**Finding the biaxial strain in the (001) plane that gives Ge4SnSe4S (C2/m) a chosen density**

Our goal: tune the biaxial strain in the (001) plane until the density of Ge4SnSe4S (C2/m) comes to 5.70 g/cm³, to within 0.01 g/cm³. Each run is a PBEsol calculation done in GPAW 26.7.0. Keep in mind that runs are possible only at 0, +0.5, +1 and +1.5 %, and at no other setting.

Starting at +1.5 %, we get 5.63 g/cm³. The value so far is too low. We know that stretching a crystal usually lowers its density, so the next setting should be on the side this points to. That is +0.5 %, and it gives 5.70 g/cm³. That falls within the tolerance, so we are done.